Finding the strain along [0001] under uniaxial stress that gives AlGaO3 (R3c) a chosen uniaxial stress

The task is to find the strain along [0001] under uniaxial stress at which the uniaxial stress of AlGaO3 (R3c) reaches 10.6 GPa, within 1.0 GPa. Calculations with PBEsol in VASP 6.6.1 answer it. The search is limited to -3, -1.5, +1.5 and +3 %. Runs cannot be made at any other setting.

The opening run uses -1.5 %. It yields -5.1 GPa. The value so far is too low. It is known that more stretching needs more tensile stress. The next setting is therefore +3 %. It gives 10.2 GPa. This is within the tolerance. The search ends.